Screening of crystals of space group P-42_1m for a target mean nearest-neighbour distance

Which of 14 crystals of space group P-42_1m has a mean nearest-neighbour distance of 1.78 Å, within 0.04 Å? The mean nearest-neighbour distance is calculated with MACE-MPA-0+D3(BJ) in MACE, one candidate at a time.

The table lists the known mean atomic mass of every candidate.

| candidate | mean atomic mass (u) |
|---|---|
| H4SeCN2 | 15.4 |
| ZrGeO4 | 38.0 |
| LiH2N | 5.7 |
| BaTeS2 | 82.3 |
| La2Si3N4O3 | 38.8 |
| Al2TeO6 | 30.8 |
| GeSnS4 | 53.3 |
| HfGeO4 | 52.5 |
| TiGeO4 | 30.7 |
| KLaZrSnO6 | 48.4 |
| GeSnO4 | 42.6 |
| SnSiO4 | 35.1 |
| ZrSnO4 | 45.7 |
| SiGeO4 | 27.5 |

Among crystals of space group P-42_1m, a higher mean atomic mass has mostly gone with a larger mean nearest-neighbour distance in earlier results, and the search uses this as a guide.

The first candidate is SnSiO4, with a mean nearest-neighbour distance of 1.83 Å.

The value is too high. With a lower mean atomic mass of 30.8 u, Al2TeO6 is next and gives 1.87 Å.

The result for Al2TeO6 moved away from the target, against the rule of thumb, so the mean atomic mass is not all that counts. To lower the result, a crystal with a lower mean atomic mass is taken: TiGeO4 (30.7 u). Its result is 1.91 Å.

Against the rule of thumb, TiGeO4 moved the result away from the target. The mean atomic mass alone does not decide the outcome. To lower the result, a crystal with a lower mean atomic mass is taken: SiGeO4 (27.5 u). Its result is 1.80 Å.

Its result meets the target of 1.78 Å within the tolerance, and the search among the crystals ends.